Which of 11 crystals of two elements has a longitudinal speed of sound of 4.8 km/s, within 0.1 km/s? The longitudinal speed of sound is calculated with r2SCAN in GPAW for one candidate at a time. The table lists the mean atomic mass of each candidate, known beforehand.

\begin{tabular}{lrr}
\hline
candidate & structure & mean atomic mass (u) \\
\hline
YP & rock salt & 60 \\
HfC & rock salt & 95 \\
BaRh2 & cubic Laves & 114 \\
Be2Ge & antifluorite & 30 \\
MgAl & P4/mmm & 26 \\
LiGa & Fd-3m & 38 \\
GeSn & zinc blende & 96 \\
AlIr & CsCl type & 110 \\
MgSe & rock salt & 52 \\
ZrZn3 & Cu3Au type & 72 \\
TaNb & CsCl type & 137 \\
\hline
\end{tabular}

The choice relies on earlier results for crystals of two elements: where the mean atomic mass is higher, the longitudinal speed of sound is mostly lower.

1. Be2Ge is calculated first: 6.8 km/s.
2. Above target. GeSn, whose mean atomic mass is higher at 96 u, gives 4.3 km/s.
3. By a linear estimate from the last two results, the target lies at about 83 u in mean atomic mass. Next is ZrZn3 (72 u): 4.9 km/s.

This crystal satisfies the search for 4.8 km/s. Total: three runs.